# The volume per atom of CdPO3 (R3) as a function of strain along [0001] under uniaxial stress

For CdPO3 (R3), we search for the strain along [0001] under uniaxial stress that gives a volume per atom of 16.848 Å³ within 0.020 Å³. The runs use PBEsol in Quantum ESPRESSO. Calculations are available only at -1.2, 0, +1.2 and +2.4 %.

A first run at 0 % yields 16.576 Å³. The value so far is too low. Since stretching a crystal usually gives it more volume, the next run uses +1.2 %. It gives 16.712 Å³.

A linear estimate from the last two runs gives about +2.4 %. We run at +2.4 %, the closest setting, and obtain 16.839 Å³. This value is close enough to 16.848 Å³. The search is complete after three runs.